What we set out to find was the strain along [001] under uniaxial stress that brought the uniaxial stress of Si5Ge3Sn2 (Cm) to 0.9 GPa within 0.1 GPa, using SevenNet-0 calculations in SevenNet. Only the settings -1.5, -0.75, +0.75 and +1.5 % are admissible for the calculations.

Our first try was at −0.75 %, which came out at −0.5 GPa. Since more stretching needs more tensile stress, and our value was too low, we went to +0.75 % next. It came out at 0.4 GPa. Joining the last two results with a straight line pointed to about +1.58 % for the target. The run at +1.5 %, the nearest available setting, gave 0.9 GPa. This result was close enough to the target of 0.9 GPa, and the search ended after three runs.